Goal: find the share of Ti replaced by Zr at which MgTi2O5 (Cmcm) has a band gap of 3.31 eV within 0.03 eV, using PBEsol calculations in the unnamed code. At settings other than 0, 25, 50, 75 and 100 %, no runs can be done.

With 75 % as the starting point, the value is 3.39 eV. One point cannot show which way lowers the value, so a second run is made at 50 %: 3.31 eV. This falls within the tolerance, so the search for 3.31 eV ends with two runs.